# Strain along [110] under uniaxial stress required for a given minimum direct gap of Si (diamond)

At which strain along [110] under uniaxial stress does the minimum direct gap of Si (diamond) equal 1.118 eV, within 0.030 eV? SCC-DFTB calculations in DFTB+ are used to answer this. Runs are available at 0, +1.5, +3 and +4.5 % and at no intermediate or further settings.

A first run at 0 % results in 1.267 eV. With the first run at the edge of the range giving too high a value, the search could only move in one direction. +1.5 % was therefore used next and gave 1.105 eV. Since this is close enough to 1.118 eV, the search is complete.